### Finding a prescribed change in volume per atom within cadmium-doped crystals

Among 12 cadmium-doped crystals, we seek one with a change in volume per atom of 1.929 % (within 0.100 %). Candidates are calculated singly, with PBEsol in Quantum ESPRESSO, until one meets this.

Previous calculations provide the distance to the site's neighbours of each candidate, and the table below gathers them together.

```
candidate   crystal structure                      defect  mean distance to neighbours (Å)
Cu2ZnSnS4               I-42m  Cd-doped, cell of 32 atoms                            2.501
AlPt                    P2_13  Cd-doped, cell of 32 atoms                            2.727
Y4As2S3                 P-6m2  Cd-doped, cell of 27 atoms                            2.677
PdSb                NiAs type  Cd-doped, cell of 32 atoms                            2.790
LaIn5Rh                P4/mmm  Cd-doped, cell of 28 atoms                            3.270
LaMgNi4                 F-43m  Cd-doped, cell of 24 atoms                            2.959
InHgPt                   P3m1  Cd-doped, cell of 36 atoms                            2.817
GaN                  wurtzite  Cd-doped, cell of 36 atoms                            2.170
In4As3P                 P-4m2  Cd-doped, cell of 32 atoms                            2.584
GaInCu2Se4                I-4  Cd-doped, cell of 32 atoms                            2.603
ScInO3               P6_3/mmc  Cd-doped, cell of 30 atoms                            2.303
Sc2AlIn2N5                R3m  Cd-doped, cell of 40 atoms                            2.297
```

The choice is guided by earlier results for cadmium-doped crystals, in which those with a larger distance to the site's neighbours mostly have a smaller change in volume per atom. Starting with Cd-doped In4As3P, we obtain a change in volume per atom of -0.397 %. As the result lies below the target, the next choice is Cd-doped GaN, with a smaller distance to the site's neighbours of 2.170 Å. It gives 1.966 %. This is the crystal that was sought, so the search stops after two runs.